# Data for crystals that contain chromium: locating a given volume per atom

This section records a search among 13 crystals that contain chromium for one with a volume per atom of 11.054 Å³, with a tolerance of 0.400 Å³. Candidates are calculated one after another with PBEsol using the unnamed code. The table below gives the known mean atomic mass of each candidate.

```json
[
  {"candidate": "CrMo2Si2N5 (R3m)", "mean atomic mass (u)": 37.0},
  {"candidate": "CrReO4 (P-43m)", "mean atomic mass (u)": 50.4},
  {"candidate": "Cr2N (P-31m)", "mean atomic mass (u)": 39.3},
  {"candidate": "CrMoCN (P-6m2)", "mean atomic mass (u)": 43.5},
  {"candidate": "Cr2FeCoO6 (R3)", "mean atomic mass (u)": 31.5},
  {"candidate": "NbCrC2 (P4/mmm)", "mean atomic mass (u)": 42.2},
  {"candidate": "Cr3Te4 (C2/m)", "mean atomic mass (u)": 95.2},
  {"candidate": "CrMo3C2N2 (P-6m2)", "mean atomic mass (u)": 49.0},
  {"candidate": "CrRh3 (Cu3Au type)", "mean atomic mass (u)": 90.2},
  {"candidate": "Cr4InAuS8 (F-43m)", "mean atomic mass (u)": 55.4},
  {"candidate": "Cr3Si (Pm-3n)", "mean atomic mass (u)": 46.0},
  {"candidate": "TiTa2CrO8 (Imm2)", "mean atomic mass (u)": 49.1},
  {"candidate": "CrInO3 (Pnma)", "mean atomic mass (u)": 43.0}
]
```

Previous work on crystals that contain chromium shows that a higher mean atomic mass usually goes with a larger volume per atom. Within crystals that contain chromium, this serves as a guide when choosing which candidate to calculate.

1. For CrMo3C2N2, the first candidate, the volume per atom comes out at 9.530 Å³.
2. Too low, so the search moves to a higher mean atomic mass. Cr4InAuS8, at 55.4 u, yields 18.292 Å³.
3. A straight line through the last two results puts the target at a mean atomic mass of about 50.1 u. Of the candidates left, CrReO4 comes closest (50.4 u), and it gives 13.429 Å³.
4. A linear estimate from the last two results places the target at a mean atomic mass of about 48.0 u. The nearest remaining candidate is TiTa2CrO8, at 49.1 u, which yields 10.921 Å³.

This crystal matches the target within the tolerance and is the one sought.